The question here is at which strain along [11-20] under uniaxial stress the transverse strain of Mg2GeO4 (P-3m1) reaches −0.400 %, within 0.040 %. We answer it with r2SCAN calculations in VASP 6.6.1. We can run the calculation at -1.6, -0.8, +0.8 and +1.6 %, and at no other setting.

At +0.8 %, the first calculation gives −0.203 %. The result so far is too high, and a crystal that is stretched in one direction usually shrinks across it. On that basis the search continues with +1.6 %, which returns −0.388 %. This meets the target of −0.400 % within the tolerance, so no further runs are needed.